The task is to find the biaxial strain in its plane at which the band gap of WTe2 (single layer) reaches 0.96 eV, within 0.01 eV. WC calculations in SIESTA provide the answer. The available runs cover 0, +1, +2 and +3 % and no settings in between.

At 0 %, the first run yields 1.15 eV. The search opens at the extreme end of the range, and the result there is too high. That leaves settings on one side only. We run +2 % next and obtain 0.95 eV. This is close enough to 0.96 eV to meet the tolerance, so no further runs follow.